Finding a crystal with a given ionisation energy among films that contain antimony

Question: which of 8 films that contain antimony has an ionisation energy of 4.85 eV, within 0.02 eV? The ionisation energy is calculated for one candidate at a time with PBEsol in VASP. The crystal structures were relaxed beforehand with r2SCAN. Earlier calculations give the following band gap for the candidates.

```
candidate           crystal structure    film  band gap (eV)
InSb(110)                 zinc blende   7.0 Å           0.23
PbSbAsO6(11-20)                  P312  10.4 Å           2.59
Al6SbAs3P2(010)                    Cm  12.1 Å           1.36
GaSb(10-10)                  wurtzite   3.8 Å           1.19
CdSiSbN(11-20)                   P3m1   7.8 Å           0.99
In6SbAs2P3(10-10)                P31m  19.5 Å           0.46
Ga2SbAs(11-20)                   P3m1  10.6 Å           0.78
AlGa2In2Sb5(11-20)                R3m   9.0 Å           0.70
```

Earlier results for films that contain antimony show that a larger band gap mostly goes with a higher ionisation energy. This guides the choice of the next candidate.

The first candidate, PbSbAsO6(11-20), gives 7.16 eV. A smaller band gap should lower the result. Candidate In6SbAs2P3(10-10) (0.46 eV) gives 4.79 eV. Straight-line estimate: band gap 0.51 eV. Next: AlGa2In2Sb5(11-20), at 0.70 eV. Result 4.66 eV. The value for AlGa2In2Sb5(11-20) went the wrong way. The band gap is evidently not the only factor. Since the value is below the target, Ga2SbAs(11-20) follows, with its larger band gap of 0.78 eV. It gives 4.85 eV. This crystal meets the target within tolerance, found after four runs. End of search.